Task: among 10 crystals of three elements, find one with an effective hole mass of 1.5 mₑ, within 0.1 mₑ. I compute one candidate at a time, using AM05 in SIESTA. Earlier calculations give the minimum direct gap of each candidate:

```
candidate                  minimum direct gap (eV)
Na2Cd3Te4 (P-43m)                              1.0
CaGeN2 (R-3m)                                  1.8
TaAgO3 (cubic perovskite)                      2.1
BaClF (P4/nmm)                                 5.8
Na8SeS3 (Pm-3m)                                2.4
CsClO3 (R3m)                                   4.9
Al2In3P5 (I-4m2)                               1.3
CaCN2 (R-3m)                                   4.3
Zn6Se5S (P3m1)                                 1.6
YAlN2 (P3m1)                                   2.5
```

Previous results for crystals of three elements link minimum direct gap and effective hole mass. Those with a larger minimum direct gap mostly have a larger effective hole mass, and I choose on that basis.

I start with CaCN2. Its effective hole mass comes out at 0.8 mₑ. That is below the target. Next is BaClF, with a larger minimum direct gap of 5.8 eV. Result: 1.6 mₑ. So this is the one, and I stop here.